Runs with RPBE in SIESTA 5.4.2 determine at which strain along [010] under uniaxial stress the density of Ta3VN4O4 (Cm) equals 7.30 g/cm³, within 0.01 g/cm³. The search is limited to the settings -3, -1.5, 0, +1.5 and +3 %.

The first run, at 0 %, gives 7.34 g/cm³.
The current result is too high, and stretching a crystal usually lowers its density. The next run therefore uses +3 % and yields 7.25 g/cm³.
A straight line through the two latest results meets the target near +1.3 %, so the next run uses +1.5 % and returns 7.30 g/cm³.
With the result inside the tolerance around the target of 7.30 g/cm³, the search finishes after three runs.